Matching a set band gap within a group of crystals that contain zirconium

This search covers 11 crystals that contain zirconium. The goal is a band gap of 0.462 eV, within 0.070 eV. Candidates are calculated one at a time with PBEsol in GPAW 26.7.0.

We start from known values. The table shows the formation energy of each candidate, taken from earlier calculations.

```
candidate           formation energy (eV/atom)
ZrZnCu2Se3S (P1)                        -0.649
ZrSe2 (P4_2/nmc)                        -1.109
Zr2TiWSi4 (Pm)                          -0.686
ZrSiO4 (I4_1md)                         -2.940
Zr2Ag (I4/mmm)                          -0.130
ZrCu2WO6 (R-3)                          -1.940
CaZrCo2O6 (P4/mmm)                      -1.931
ZrCd2 (P6_3/mmc)                        -0.083
Zr3TiS8 (Pmm2)                          -1.425
Zr2SiGe (C2/m)                          -0.674
CaZrAl2O6 (P4/mmm)                      -2.987
```

Earlier data on crystals that contain zirconium help here. In these, the band gap is mostly smaller where the formation energy is higher. This tells us which candidate to try.

1. First comes CaZrCo2O6. The calculated band gap is 0.000 eV.
2. This is too low. So we pick a crystal with a lower formation energy: ZrSiO4, with -2.940 eV/atom. It gives 2.921 eV.
3. By a straight line through the last two results, we need a formation energy of about -2.091 eV/atom. ZrCu2WO6 has -1.940 eV/atom, the nearest value left. Its result is 0.466 eV.

The tolerance is met. We have found the crystal we were looking for.